Which of these 14 crystals that contain boron has a mean nearest-neighbour distance of 2.3925 Å, give or take 0.0300 Å? We go through them one by one, computing the mean nearest-neighbour distance with SevenNet-l3i5 in SevenNet.

Here is the mean atomic mass for each candidate, known before we start:

| candidate | mean atomic mass (u) |
|---|---|
| YCo2Ni2B (C222) | 55.83 |
| GaBP2 (P-4m2) | 35.62 |
| Fe3Ni5B4 (Pm) | 42.02 |
| CrWB2 (Amm2) | 64.36 |
| AlB3P4 (P-43m) | 22.91 |
| MnWMoB2 (Cmmm) | 71.27 |
| In5BN6 (Cm) | 55.75 |
| B3BiAs2 (P3m1) | 65.21 |
| ScBO3 (R-3c) | 20.75 |
| LaPt2B (P6_222) | 134.97 |
| YCo3NiB (P6/mmm) | 55.87 |
| LaSc3B4O12 (R32) | 25.45 |
| TaB2 (P6/mmm) | 67.52 |
| B2PN (Pmc2_1) | 16.65 |

We lean on earlier results for crystals that contain boron here, which show that those with a higher mean atomic mass mostly also have a larger mean nearest-neighbour distance.

Our first pick is In5BN6. It comes out at 1.9187 Å. We're below the target, so we pick MnWMoB2, whose mean atomic mass of 71.27 u is higher. That gives 2.1557 Å. The value is too low. The next choice is therefore LaPt2B, which has a higher mean atomic mass of 134.97 u, and its result is 2.3772 Å. This is the one we wanted, and the search ends after three runs.